### Screening films with (11-20) faces for a particular density of states near the Fermi level

Which of 11 films with (11-20) faces has a density of states near the Fermi level of 1.70 states/eV per atom, within 0.05 states/eV per atom? The density of states near the Fermi level is calculated with PBE in Quantum ESPRESSO, one candidate at a time.

The following table gives the mean nearest-neighbour distance for every candidate, taken from earlier calculations.

```
candidate       crystal structure    film  mean nearest-neighbour distance (Å)
LaY(11-20)                    R3m   7.4 Å                               3.5043
Ti4CN3(11-20)                R-3m   7.5 Å                               2.0364
VWN2(11-20)                 P-6m2   7.1 Å                               2.0444
IrRu(11-20)               WC type   8.2 Å                               2.5914
PtRh(11-20)                  R-3m   9.7 Å                               2.6731
CoNiAs2(11-20)              P-3m1   7.2 Å                               2.3289
MoC(11-20)                WC type   8.8 Å                               2.1271
NiCu(11-20)                  R-3m   5.0 Å                               2.4321
LaCuAg(11-20)               P-6m2   6.9 Å                               2.7858
MnCu(11-20)                  R-3m   9.0 Å                               2.5553
Ti(11-20)                  P6/mmm  11.4 Å                               2.6687
```

Previous results for films with (11-20) faces reveal that the mean nearest-neighbour distance and the density of states near the Fermi level tend to rise together, those with a larger mean nearest-neighbour distance mostly having a higher density of states near the Fermi level. This helps to narrow the search.

The search starts with MoC(11-20), which gives 0.47 states/eV per atom. Since the value is too low, the next candidate should have a larger mean nearest-neighbour distance. LaCuAg(11-20), with 2.7858 Å, gives 1.01 states/eV per atom. Too low, then. Moving to a larger mean nearest-neighbour distance leads to LaY(11-20) (3.5043 Å), for which the calculation returns 1.69 states/eV per atom. This crystal is therefore the one sought, and the search ends here.